Among 14 crystals of space group P2/m that contain oxygen, I looked for one with a mean nearest-neighbour distance of 1.843 Å within 0.010 Å, calculating the mean nearest-neighbour distance with PBEsol in GPAW for one candidate at a time. The mean atomic mass of each candidate is already known and is listed in the table below.

| candidate | mean atomic mass (u) |
|---|---|
| BaSrSb4O12 | 50.22 |
| ZrHf2GeO8 | 54.07 |
| Mg4HfSnO8 | 37.32 |
| BaSrBi4O12 | 69.60 |
| SiGe3O8 | 31.16 |
| InCu7O4 | 51.97 |
| NbVO5 | 31.98 |
| BaSrAs4O12 | 39.81 |
| ZrSi2GeO8 | 29.00 |
| BaSrP4O12 | 30.05 |
| Zr3SiO8 | 35.81 |
| GeSn3O8 | 46.40 |
| TiV3O8 | 27.39 |
| ZrHf3O8 | 62.89 |

Among crystals of space group P2/m that contain oxygen, a higher mean atomic mass has in earlier calculations mostly gone together with a larger mean nearest-neighbour distance, and I relied on this to choose the next candidate. I started the search with InCu7O4, whose mean nearest-neighbour distance came out as 1.897 Å. This is too high, so I turned to a crystal with a lower mean atomic mass: GeSn3O8, whose mean atomic mass is 46.40 u. It gave 1.991 Å. For GeSn3O8 the value moved away from the target rather than toward it. The mean atomic mass therefore does not account for everything, but I kept using it as a guide. With the result too high, I selected ZrSi2GeO8, which has a lower mean atomic mass of 29.00 u. It yielded 1.837 Å. This crystal is therefore the one I was looking for.